### Selection among crystals that contain strontium by shear modulus

Which of 10 crystals that contain strontium has a shear modulus of 23 GPa, within 3 GPa? The shear modulus is calculated with PET-MAD-S 1.6+D3(BJ) in UPET, one candidate at a time. Earlier calculations give the following values of volume per atom for the candidates.

\begin{tabular}{lrr}
\hline
candidate & structure & volume per atom (Å³) \\
\hline
Sr2InSbN4 & C2/m & 14.255 \\
BaSr7Zn4S12 & Pm & 23.570 \\
BaSrF4 & P4/nmm & 17.781 \\
SrSiAs2 & I-42d & 24.863 \\
BaSrCa4F12 & C2/m & 14.782 \\
SrPbI2F2 & R-3m & 28.644 \\
SrCa2AsN & P4/mmm & 22.591 \\
SrZrO3 & cubic perovskite & 14.109 \\
SrHfO3 & cubic perovskite & 13.834 \\
SrCaSbI & P4/mmm & 35.126 \\
\hline
\end{tabular}

For crystals that contain strontium, earlier results suggest that a larger volume per atom usually comes with a lower shear modulus, so the choice follows that trend.

1. The first candidate is BaSrF4. Its shear modulus comes out as 31 GPa.
2. This is too high, so a crystal with a larger volume per atom is taken next: SrCa2AsN, with 22.591 Å³. It gives 49 GPa.
3. Against the rule of thumb, SrCa2AsN lies further from the target than the previous candidate. Factors other than the volume per atom also play a part. The search continues. A candidate with a larger volume per atom should bring the value down. The next one is SrPbI2F2, whose volume per atom is 28.644 Å³, and it gives 8 GPa.
4. A linear estimate places the target near a volume per atom of 26.429 Å³. The next candidate is SrSiAs2 (24.863 Å³), the closest of those remaining, with a result of 21 GPa.

This matches the target of 23 GPa within the tolerance. The crystal sought has been found.